Finding a target formation energy among crystals that contain titanium

Goal: among 9 crystals that contain titanium, find one with a formation energy of -3.0152 eV/atom within 0.1000 eV/atom. Each candidate is calculated in turn with r2SCAN+rVV10 using the unnamed plane-wave code.

Listed below: the known mean atomic mass of all candidates.

| candidate | structure | mean atomic mass (u) |
|---|---|---|
| ZrTiPb2O6 | P4mm | 64.9 |
| HfTiSi | P-62m | 84.8 |
| KLaTiO4 | P4/nmm | 41.4 |
| TiPdGe | P-62m | 75.6 |
| Sr2ZrTiO6 | P4/mmm | 41.0 |
| TiTaMo2S8 | Pmm2 | 56.4 |
| Sr2TiTaNi2As4 | C222 | 82.1 |
| Ti2InN | P6_3/mmc | 56.1 |
| BaTiO3 | cubic perovskite | 46.6 |

The choice is guided by earlier results for crystals that contain titanium: where the mean atomic mass is higher, the formation energy is mostly higher too. The first candidate is TiTaMo2S8, and its formation energy comes out as -1.1668 eV/atom. Since the result exceeds the target, Sr2ZrTiO6 follows, with a lower mean atomic mass of 41.0 u, and yields -3.5517 eV/atom. Drawing a straight line through the last two points suggests a mean atomic mass of roughly 44.5 u, so BaTiO3 (46.6 u) is next. It gives -3.4882 eV/atom. Too low. Turning to a higher mean atomic mass, the next candidate is Ti2InN (56.1 u), which gives -1.2678 eV/atom. Between 46.6 u and 56.1 u is where the mean atomic mass of the wanted crystal should lie, judging by the results so far and the rule used for the search. No untried candidate lies in that range, so the search ends without a result. The closest value, -3.4882 eV/atom, belongs to BaTiO3.